Aim: among 11 films that contain cobalt, find one with a density of states near the Fermi level of 0.49 states/eV per atom (tolerance 0.03 states/eV per atom). Each candidate is calculated in turn with PBE, using VASP. The candidates and their mean nearest-neighbour distances, known from earlier runs:

```
candidate	crystal structure	film	mean nearest-neighbour distance (Å)
Al4Co(10-11)	R-3m	9.8 Å	2.52
Fe4Co(001)	I4/mmm	7.1 Å	2.45
Ti5Co2Cu3(100)	–	8 Å, Co at the surface	2.48
CoPt(10-10)	R-3m	6.2 Å	2.51
CoPtSi2(001)	P2_1	4.8 Å	2.35
Fe2Co3(001)	I4/mmm	14.2 Å	2.41
TiCo(110)	CsCl type	10.5 Å	2.50
Co4Rh(10-10)	–	11 Å, Rh at the surface	2.47
AlCo(110)	CsCl type	14.1 Å	2.44
CoNi3Pt2(100)	C2/m	6.4 Å	2.53
Al2CoCuRu2(100)	Cmmm	8.2 Å	2.53
```

For films that contain cobalt, a larger mean nearest-neighbour distance has mostly gone with a higher density of states near the Fermi level in earlier results. This guides the choice here.

The first crystal calculated is Al4Co(10-11), giving 0.61 states/eV per atom. Result above target. Next candidate TiCo(110), whose mean nearest-neighbour distance of 2.50 Å is smaller. It gives 0.85 states/eV per atom. This went the wrong way. TiCo(110) does not follow the rule, so there is more to it than the mean nearest-neighbour distance. Search continues. Result above target. Next candidate AlCo(110), whose mean nearest-neighbour distance of 2.44 Å is smaller. It gives 0.51 states/eV per atom. This is the crystal sought (target 0.49 states/eV per atom). Search stopped after three runs.